Finding the shear strain between [1-100] and [11-20] that gives Zn2TeS (P3m1) a chosen band gap

Our aim is a band gap of 0.441 eV for Zn2TeS (P3m1), within 0.006 eV, by choosing the shear strain between [1-100] and [11-20]. We find the right setting through RPBE+D3 calculations done with VASP. We take the crystal structures as relaxed earlier with PBE. We are restricted here to a fixed set of settings, namely 0, +1.12, +2.25 and +3.38 %.

We start with 0 % and obtain 0.515 eV. Too high at the first, end-of-range setting. That leaves settings on one side only. The next, +1.12 %, gives 0.478 eV. If we draw a straight line through the last two results, it meets the target near +2.2 %. We therefore run at +2.25 %, the closest available setting, and obtain 0.441 eV. This meets the target: at +2.25 % the value is 0.441 eV, against the target of 0.441 eV. The search took three runs.